This section searches for the biaxial strain in the (11-20) plane that brings the mean nearest-neighbour distance of GaAlP2 (R3m) to 2.4250 Å, to within 0.0010 Å, using GFN1-xTB calculations in tblite 0.8.0. For this question the available settings are 0, +1, +2 and +3 %. No other values can be computed.

The first run, at 0 %, gives 2.4149 Å. Here the value is too low, and stretching a crystal usually moves its atoms apart. This points to +2 % as the next setting, which yields 2.4322 Å. A linear estimate from the last two results places the target near +1.2 %, so the next run is at +1 %, the closest setting. It gives 2.4247 Å. Since this falls within the tolerance, the search is complete after three runs.